### Finding the strain along [100] under uniaxial stress at which Cd5HgSe6 (Cm) reaches a target uniaxial stress

We determine at what strain along [100] under uniaxial stress the uniaxial stress of Cd5HgSe6 (Cm) comes to -0.85 GPa within a tolerance of 0.20 GPa. The calculations are carried out with Stillinger-Weber in LAMMPS. The setup permits computations at -2.4, -1.2, +1.2 and +2.4 %, and no further settings are included in the series.

A first calculation at +2.4 % gives a value of 1.73 GPa. As the current result is too high and more stretching needs more tensile stress, the search continues on the side this indicates, with -1.2 %. That run gives -0.91 GPa. The result therefore agrees with the target of -0.85 GPa within the tolerance, and no further runs are needed. Interpolation between the results places the exact value of -0.85 GPa at about -1.12 %.